## Matching the mean nearest-neighbour distance of LaAlO3 (R-3c) to a target through the pressure

We searched for the pressure that brings the mean nearest-neighbour distance of LaAlO3 (R-3c) to 2.0112 Å within 0.0008 Å, using PBEsol in Quantum ESPRESSO. We can run at 0, 1.5, 3 and 4.5 GPa and at no other setting.

The run at 1.5 GPa comes first and gives 2.0139 Å.

Because pressure usually brings the atoms closer together, a result that is too high points to 4.5 GPa. That run gives 2.0057 Å.

From a straight line through the last two runs, the estimate is 2.5 GPa. The run at 3 GPa, nearest to it, gives 2.0097 Å.

The search ends without a match. The target, 2.0112 Å, lies between the results for the neighbouring settings 1.5 GPa and 3 GPa, yet both miss it by more than the tolerance. 3 GPa comes closest, at 2.0097 Å. Linear interpolation puts the target near 2.5 GPa.

The runs described above, in sequence:

| pressure (GPa) | mean nearest-neighbour distance (Å) |
|---|---|
| 1.5 | 2.0139 |
| 4.5 | 2.0057 |
| 3 | 2.0097 |